The question here is at which biaxial strain in the (0001) plane the mean nearest-neighbour distance of In4CdP4S (R3m) reaches 2.536 Å, within 0.002 Å. Calculations with PBEsol in VASP are used to answer it. Calculations are available only at the following settings: -1, 0, +1 and +2 %.

The search opens with a run at +1 %, which gives 2.532 Å.

The value so far is too low. Since stretching a crystal usually moves its atoms apart, the next setting to try is +2 %, which gives 2.542 Å. Neither +1 % nor +2 % gives a result within the tolerance, although the target of 2.536 Å lies between their results. Since they are neighbouring settings, there is nothing left to try. We report +1 % as the closest, with 2.532 Å, and note that a straight line between the two results reaches the target near +1.4 %.